To find the biaxial strain in the (0001) plane that brings the strain normal to the plane of FeRuBi2O6 (R3) to -1.0 % (tolerance 0.3 %), we ran a series of MACE-MPA-0 calculations in MACE. Only the settings -2.4, -1.2, +1.2 and +2.4 % are accessible in the present set of runs.

We started at -2.4 %, which gives 3.1 %.
At this stage the result was too high. It is known that a crystal that is stretched in a plane usually gets thinner across it, so +1.2 % was chosen next, giving -0.8 %.
No further settings were tried, as this value falls within the tolerance. The search thus required two runs.